### Looking through crystals of three elements for a target maximum zone-centre phonon frequency without LO shift

Here is how I searched the 13 crystals of three elements for one with a maximum zone-centre phonon frequency without LO shift of 585 cm⁻¹, to within 30 cm⁻¹. Each maximum zone-centre phonon frequency without LO shift was calculated separately with SevenNet-0 in SevenNet 0.13.0.

For each candidate, the volume per atom is known from earlier calculations. Here they are:

| candidate | volume per atom (Å³) |
|---|---|
| TiTaW2 (Heusler) | 16.5 |
| SrPbF4 (R-3m) | 17.3 |
| Fe7CoPt8 (Cmmm) | 13.9 |
| Fe3NiB4 (Pm) | 7.9 |
| Sc2CO (P-6m2) | 14.5 |
| K2CdH4 (I4/mmm) | 16.4 |
| Eu3GaO (Pm-3m) | 24.5 |
| HfRuN2 (P-6m2) | 11.1 |
| TaNb3S8 (P2/m) | 20.9 |
| Ba2ZnS3 (P-6) | 37.7 |
| LuRu2Si2 (I4/mmm) | 16.4 |
| Zr2CO (R-3m) | 12.7 |
| Mg2Sb2O7 (C2/m) | 14.3 |

Since earlier results for crystals of three elements show that a larger volume per atom mostly comes with a lower maximum zone-centre phonon frequency without LO shift, I let this guide the choice.

The first candidate was Zr2CO, with a maximum zone-centre phonon frequency without LO shift of 451 cm⁻¹.

The value fell short, so I went on to Fe3NiB4, whose volume per atom of 7.9 Å³ is smaller. It came out at 707 cm⁻¹.

A linear estimate from the last two results gives a volume per atom of roughly 10.2 Å³, so I took HfRuN2, the nearest of those left at 11.1 Å³, and got 588 cm⁻¹.

This is therefore the crystal the search was meant to find, reached after three runs.